# Target mean nearest-neighbour distance of SiGe (zinc blende): search over the share of Ge replaced by C

We search for the share of Ge replaced by C that gives SiGe (zinc blende) a mean nearest-neighbour distance of 2.406 Å within 0.030 Å. The mean nearest-neighbour distance is calculated with r2SCAN in GPAW 26.7.0. Only the settings 0, 25, 50, 75 and 100 % are available for calculation.

Run 1 is at 25 % and gives 2.157 Å. The value lies too low. To find which way to go, the next run is at 0 %, and it gives 2.406 Å. The deviation from 2.406 Å is within the tolerance. In total, the search took two runs.